## Search over pressure for a chosen maximum zone-centre phonon frequency without LO shift of Mg (hcp)

This search determined the pressure at which the maximum zone-centre phonon frequency without LO shift of Mg (hcp) equalled 221.9 cm⁻¹ within 3.0 cm⁻¹, using MACE-MPA-0 in MACE. At no setting other than 0, 2, 4 and 8 GPa was a run possible.

The first run, at 4 GPa, gave 261.2 cm⁻¹.

Because the value was too high and the direction of change was not yet known, 2 GPa was tried next, with a result of 243.3 cm⁻¹.

A linear estimate from the last two runs gave about -0.4 GPa, and the calculation was therefore made at 0 GPa, the nearest setting, yielding 222.2 cm⁻¹.

This lay within the tolerance, and no further settings were tried.

A record of all runs, kept in the order in which they were made, follows.

| pressure (GPa) | max. phonon at Γ, no LO shift (cm⁻¹) |
|---|---|
| 4 | 261.2 |
| 2 | 243.3 |
| 0 | 222.2 |